For Sc2TaNbO8 (Pnc2), the question is which biaxial strain in the (001) plane brings the mean nearest-neighbour distance to 1.956 Å, within 0.001 Å. This is answered by calculations with PBEsol in VASP 6.6.1. Runs are limited to -1.2, 0, +1.2 and +2.4 %, and no intermediate settings are available.

We begin at 0 %, which gives 1.965 Å. So far the value is too high. It is known that stretching a crystal usually moves its atoms apart. The search therefore moves to -1.2 %, which gives 1.956 Å. This agrees with the target of 1.956 Å within the tolerance, and the search ends after two runs.